Among 9 films that contain gallium, I look for one whose electron affinity is 4.875 eV within 0.060 eV. Each candidate gets its own optB88-vdW calculation in CP2K 2026.2. The crystal structures used here had been relaxed beforehand with PBE.

From earlier calculations I already have the band gap for every candidate:

| candidate | crystal structure | film | band gap (eV) |
|---|---|---|---|
| GaAs(110) | zinc blende | 4.1 Å | 1.40 |
| AlGaB2N4(11-20) | P3m1 | 5.8 Å | 2.01 |
| AlGaIn2N4(11-20) | P3m1 | 8.4 Å | 0.73 |
| Al3Ga2SbAs4(11-20) | R3m | 8.2 Å | 1.05 |
| K3GaP2(110) | C2/c | 14.6 Å | 1.00 |
| Ga2PN(11-20) | R3m | 3.6 Å | 2.17 |
| AlGa4As5(11-20) | R3m | 4.1 Å | 1.64 |
| VGaC2(10-10) | P6_3mc | 5.7 Å | 0.59 |
| Al4GaSbAs4(11-20) | R3m | 8.3 Å | 1.10 |

For films that contain gallium, earlier results link a larger band gap to a lower value of electron affinity in most cases. I pick candidates with this in mind.

1. I start with AlGa4As5(11-20), which gives 3.651 eV.
2. Below the target. A crystal with a smaller band gap comes next, VGaC2(10-10) with 0.59 eV, giving 4.860 eV.

That matches the target of 4.875 eV within the tolerance, and I stop after two runs.